VASP 6.6.1 calculations with PBE guide the search. The target is a lattice parameter a of 4.1717 Å for Cd4TeSe2S (Pmm2), within 0.0200 Å. We vary the share of Cd replaced by Zn. Only a fixed set of settings is available: 0, 25, 50, 75 and 100 %.

At 50 % the calculation gives 4.2307 Å. The value is too high. One run does not show which way to go, so we try 0 %. It gives 4.4117 Å.

The linear estimate from the last two runs is about 66 %. The nearest setting we can use is 75 %. The result is 4.1718 Å. This is close enough. We end the search here.

Here are all the runs in order.

<table>
<tr><th>share replaced (%)</th><th>a (Å)</th></tr>
<tr><td>50</td><td>4.2307</td></tr>
<tr><td>0</td><td>4.4117</td></tr>
<tr><td>75</td><td>4.1718</td></tr>
</table>